## Solving for pressure: the lattice parameter c of InP (wurtzite)

For InP (wurtzite), we search for the pressure at which the lattice parameter c equals 6.771 Å within 0.002 Å. All runs use PBEsol in GPAW. The set of possible settings consists of 0, 0.5, 1 and 1.5 GPa and nothing in between.

The search begins at 0 GPa, which gives 6.803 Å. The current result is too high. We use the fact that pressure usually shortens the lattice parameters and choose 0.5 GPa as the next setting. This run gives 6.787 Å.

A linear estimate puts the target at about 1.00 GPa. The closest available setting is 1 GPa, which yields 6.772 Å. The result meets the target 6.771 Å within the tolerance, and we stop here after three runs.

All runs from the steps above appear below, in the order of calculation.

| pressure (GPa) | c (Å) |
|---|---|
| 0 | 6.803 |
| 0.5 | 6.787 |
| 1 | 6.772 |